For KPb2 (cubic Laves), we want to find the share of Pb replaced by P at which the formation energy comes to -0.0820 eV/atom, within 0.0200 eV/atom. We answer this with calculations using r2SCAN in VASP 6.6.1. The settings available to us are limited to 0, 25, 50 and 75 %, so the search has to stay within these values.

We begin at 0 %. This first run gives -0.2420 eV/atom. A value that is too low at an extreme setting narrows the search a good deal: only the settings on one side are left. Following this, we move on to 50 %. The calculation gives -0.1287 eV/atom. The last two runs define a straight line, and that line reaches the target near 71 %. The closest setting on offer is 75 %. It gives -0.0041 eV/atom. Here no available setting gives the target. The neighbouring settings 50 % and 75 % give results on either side of -0.0820 eV/atom, yet both fall outside the tolerance. The nearest result comes from 50 %, which gives -0.1287 eV/atom. If we draw a straight line between the two results, it meets the target at about 59 %.